Sought: which of 10 crystals that contain mercury has an effective hole mass of 0.76 mₑ, within 0.03 mₑ. The effective hole mass is calculated with PBEsol in Quantum ESPRESSO, one candidate at a time. Known band gap of the candidates, from previous calculations:

| candidate | band gap (eV) |
|---|---|
| Zn3Hg2SeS4 (Imm2) | 0.427 |
| Mg2ZnHgTe3S (Pmm2) | 0.527 |
| Mg3Hg2Te5 (I-4m2) | 0.654 |
| AlInHgSe4 (I-4) | 0.892 |
| Zn3HgSe4 (Pm) | 0.402 |
| Cs2HgSe2 (Pbam) | 1.898 |
| HgSe2C2 (Pc) | 1.835 |
| Zn6BeHgS8 (P3m1) | 1.194 |
| Zn3HgTe4 (Amm2) | 0.498 |
| Zn6CdHgS8 (P3m1) | 0.792 |

The choice was guided by earlier results for crystals that contain mercury: where the band gap is larger, the effective hole mass is mostly larger as well.

First candidate: Zn3Hg2SeS4. Result: 0.16 mₑ. To bring the result up, AlInHgSe4 is calculated next, with a larger band gap of 0.892 eV. It gives 0.23 mₑ. The value lies below the target. A larger band gap is therefore sought, and Zn6BeHgS8, at 1.194 eV, gives 0.74 mₑ. This crystal meets the target. The search was completed in three runs.